Screening single layers for a target ionisation energy

Among 10 single layers, we look for an ionisation energy of 7.3 eV. Anything within 0.1 eV will do. The ionisation energy comes from RPBE+D3 calculations in VASP, done for one candidate after another. The crystal structures were relaxed beforehand, with PBE+D3(BJ).

Each candidate's band gap is known from earlier calculations. The table lists them.

```
candidate    band gap (eV)
LiBiCl4              3.038
BiSb3Te4Se2          0.747
SnSeS                1.011
ZnCdCl4              4.269
ZnCdBr4              3.477
Bi2Te3               1.129
SiGe2P3              1.786
As2Se3               0.821
BaSnF4               4.090
MgCdBr2Cl2           3.757
```

For single layers, past results show a trend. When the band gap is larger, the ionisation energy is mostly higher as well. We let this guide the search. We begin with BiSb3Te4Se2. Its calculated ionisation energy is 4.9 eV. To bring the value up, the next candidate has a larger band gap: MgCdBr2Cl2 (3.757 eV). The result is 7.2 eV. So this is the crystal that matches the target of 7.3 eV. The search ends.